How pressure controls the change in volume per atom of CuScO2 (R-3m)

Calculations in VASP with r2SCAN are used here. They should find the pressure at which CuScO2 (R-3m) reaches a change in volume per atom of -3.792 %, within 0.100 %. The choice of settings is fixed. Calculations can be done at 1.5, 3, 4.5 and 6 GPa, and at no other values.

At 3 GPa, the first run gives -2.009 %. The result is too high. One run says nothing about direction. So 1.5 GPa is tried. The result is -1.027 %. The linear estimate from the last two runs is 5.7 GPa. Nearest to that is 6 GPa, which gives -3.846 %. Target reached: 6 GPa gives -3.846 %. The search needed three runs.